It is asked at which share of Ge replaced by Si the Debye temperature of Ge (diamond) reaches 448.4 K, within 10.0 K. The question is answered by calculations with PBEsol in GPAW. The settings open to calculation are restricted to 0, 37.5, 50, 87.5 and 100 %.

A first calculation is made at 100 %, giving 623.1 K. A value that is too high was obtained in the first run, which used the end point of the range of settings. The remaining settings all lie on one side of it, and 87.5 % is taken next. It gives 563.6 K. A straight line drawn through the last two points meets the target at about 63 %. The next run is carried out at the nearest available setting, 50 %, with the result 450.6 K. With this result the target of 448.4 K is reached within the tolerance, and the search is ended.

All runs described in the preceding paragraphs are collected in the following table, in the order in which they were performed.

| share replaced (%) | elastic Debye temperature (K) |
|---|---|
| 100 | 623.1 |
| 87.5 | 563.6 |
| 50 | 450.6 |